# The pressure at which GaIn3Se3S (P3m1) reaches a given minimum optical phonon frequency

Target: a minimum optical phonon frequency of 21.2 cm⁻¹ for GaIn3Se3S (P3m1), within 0.6 cm⁻¹. Variable: pressure. Method: rVV10 in VASP 6.6.1. The calculations can be done at 0, 1, 2 and 4 GPa and at no other setting.

Start at 0 GPa. Result: 15.9 cm⁻¹.

The first run used a setting at one end of the range. Its result was too low. Only settings on one side remain. The next run uses 1 GPa and gives 21.1 cm⁻¹.

The result is close enough to the target 21.2 cm⁻¹. No further run is needed.